### Which pressure gives KLiH2S2 (P-4m2) the wanted lattice parameter a

Aim: find the pressure at which KLiH2S2 (P-4m2) has a lattice parameter a of 5.02 Å, within 0.03 Å. Calculations with PET-OMAD-S in UPET 0.3.1. Available settings for the runs: 0, 4, 8 and 12 GPa. No other values can be run.

The first calculation, at 0 GPa, yields 5.55 Å. Current value: too high. Since pressure usually shortens the lattice parameters, the next setting is 4 GPa. Result: 5.23 Å. A linear estimate gives about 6.6 GPa. Run at 8 GPa, nearest possible: 5.04 Å. That meets the target 5.02 Å within tolerance. Search stopped after three runs.